We determine at what biaxial strain in the (0001) plane the density of CdH2O2 (P-3m1) comes to 5.281 g/cm³ within a tolerance of 0.006 g/cm³. The calculations are carried out with LDA in CP2K. Within the present set of calculations, the setting can take only the values -1, -0.5, 0, +0.5 and +1 %, and values in between are not accessible.

We begin at +0.5 %, where the calculation yields 5.199 g/cm³. As the current result is too low and stretching a crystal usually lowers its density, the search continues on the side this indicates, with -0.5 %. That run gives 5.254 g/cm³. Fitting a straight line to the last two results suggests a setting of about -0.99 %. The run at -1 %, which is closest to this estimate, gives 5.283 g/cm³. This lies within the tolerance around the target of 5.281 g/cm³, so the search ends here after three runs.